This section records a search for the pressure at which the density of Ba2LaTaO6 (C2/m) equals 7.608 g/cm³ to within 0.030 g/cm³. All runs used PET-MAD-S 1.6 in UPET. Only the settings 0, 2.5, 5 and 10 GPa are open to calculation here.

The first run, at 0 GPa, gives 7.097 g/cm³.

The current value is too low. From physics, pressure raises the density. The next setting is therefore 5 GPa, and there the value is 7.365 g/cm³.

A straight line through the last two runs reaches the target at about 9.5 GPa. The nearest setting available is 10 GPa, which gives 7.614 g/cm³.

The result meets the target of 7.608 g/cm³ within the tolerance, so the search ends after three runs.